We look for a crystal with a band gap of 2.14 eV, give or take 0.10 eV, among 11 crystals that contain oxygen. The calculations use PBEsol in GPAW and are done for one candidate at a time. For each candidate, the mean nearest-neighbour distance is available from earlier calculations, as listed here.

| candidate | structure | mean nearest-neighbour distance (Å) |
|---|---|---|
| CaTiMoO6 | P312 | 1.97 |
| Y2TeO6 | R-3 | 1.97 |
| MgTa2SiO8 | P2 | 1.87 |
| ZrSnO4 | Cmmm | 2.07 |
| HfGeO4 | P-42_1m | 1.94 |
| Ba3PbO | Pm-3m | 2.94 |
| Zr2HfSiO8 | Immm | 1.92 |
| AgNbO3 | P4/mbm | 2.08 |
| Cr2FeCoO6 | R3 | 1.92 |
| Ba2WMoO6 | Fm-3m | 2.16 |
| TiZnO3 | Imma | 1.93 |

Since earlier results for crystals that contain oxygen show the band gap mostly falling as the mean nearest-neighbour distance rises, we choose candidates with this in mind.

The first candidate is CaTiMoO6, and its band gap comes out as 2.66 eV. Since the value is too high, we look for a larger mean nearest-neighbour distance. AgNbO3, at 2.08 Å, gives 0.79 eV. The result is below the target. The next candidate should have a smaller mean nearest-neighbour distance, so we take ZrSnO4 (2.07 Å) and obtain 2.20 eV. This is the crystal we were looking for, so the search ends after three runs.